Searching crystals of three elements for a chosen mean nearest-neighbour distance

Among 10 crystals of three elements, which one has a mean nearest-neighbour distance of 2.60 Å (within 0.03 Å)? We compute candidates singly with PBE+D3 in SIESTA 5.4.2.

Each candidate comes with a known mean atomic mass, listed below.

```
candidate  structure  mean atomic mass (u)
GaInSb2        F-43m                107.02
Si2As2O       Cmc2_1                 44.40
ZnSnO3          C2/m                 46.42
InCuO2          R-3m                 52.59
RbNaO2          Pmmn                 35.11
Ga3AlN4           Pm                 36.52
Ga2AsP         P-4m2                 61.34
GaInTe2        P-6m2                109.94
CaCd2Sb2       P-3m1                101.68
Ga5SbAs4          Cm                 77.01
```

Among crystals of three elements, a higher mean atomic mass mostly goes with a larger mean nearest-neighbour distance, according to earlier results. This guides our choice of candidates. A first calculation for Si2As2O yields 1.97 Å. The value lies below the target, so the next candidate has a higher mean atomic mass: CaCd2Sb2 at 101.68 u, giving 2.94 Å. A straight line through the last two results places the target at a mean atomic mass of about 81.60 u. Among the remaining candidates, Ga5SbAs4 comes nearest, with 77.01 u, and gives 2.50 Å. After three runs, the search stops short of the target of 2.60 Å. Together, the rule and the results place the mean atomic mass between 77.01 u and 101.68 u, but no untried candidate lies in that interval. Ga5SbAs4 comes closest, at 2.50 Å.